## Screening crystals of space group Fm-3m that contain hydrogen by Young's modulus

We search 13 crystals of space group Fm-3m that contain hydrogen for one with a Young's modulus of 39.38 GPa, within 3.00 GPa. One candidate at a time is calculated with PBEsol in VASP.

Each candidate's volume per atom is known from earlier calculations. The values are:

| candidate | volume per atom (Å³) |
|---|---|
| Ba2RuH6 | 13.8 |
| ScBiH6 | 16.6 |
| LaH3 | 10.4 |
| Sr2FeH6 | 11.0 |
| Rb2PtH6 | 16.6 |
| Ca2OsH6 | 10.2 |
| Rb2MgZnH6 | 12.6 |
| Mg2FeH6 | 7.1 |
| Na2PtH6 | 10.5 |
| Zn2FeH6 | 6.5 |
| BaCaLi2H6 | 10.8 |
| Ca2RuH6 | 10.0 |
| K2PtH6 | 14.5 |

For crystals of space group Fm-3m that contain hydrogen, earlier results give a useful rule: when the volume per atom is larger, the Young's modulus is mostly lower. The choice below follows this rule.

1. We start with Ca2OsH6, which gives 107.21 GPa.
2. The value exceeds the target, so a crystal with a larger volume per atom comes next. For ScBiH6, with 16.6 Å³, the result is 39.89 GPa.

This crystal meets the target of 39.38 GPa within the tolerance. The search ends here, after two runs.